The aim here is to find the pressure at which the volume per atom of Ca2AuN (Heusler) reaches 18.32 Å³ within 0.10 Å³, using r2SCAN calculations in VASP 6.6.1. Runs are available at 0, 2.5, 5, 7.5 and 10 GPa and at no other settings, which means the setting in question can only be one of these.

The initial run is made at 0 GPa and gives 18.93 Å³. It is known that pressure lowers the volume per atom. With the current value too high, this pointed the search toward 5 GPa, and the run there gave 17.79 Å³. From a straight line through the last two runs, the target should be reached at about 2.7 GPa. The next run is therefore made at 2.5 GPa, the nearest setting available, and gives 18.32 Å³. This satisfies the tolerance, and the search is complete.